At which thickness of a film with (11-20) faces does the ionisation energy of ZnSiN2 (P3m1) come to 5.92 eV, within 0.02 eV? We run LDA calculations in VASP to find out. These calculations start from structures that we relax beforehand with PBE. We restrict the search to 4.6, 6.2, 7.7 and 9.2 Å, since the setup allows runs at these settings only.

We start at 9.2 Å and get 5.49 eV. At the outermost setting the first run gives a value that is too low. The remaining candidates all lie on one side, and the next run, with 6.2 Å, gives 5.74 eV.

The last step goes the right way but not far enough, so we continue to 4.6 Å. It gives 5.93 eV. That meets the tolerance, and the search for 5.92 eV ends here.

The next table summarizes all runs described above, in the order in which we carried them out.

```
thickness (Å)  ionisation energy (eV)
9.2                              5.49
6.2                              5.74
4.6                              5.93
```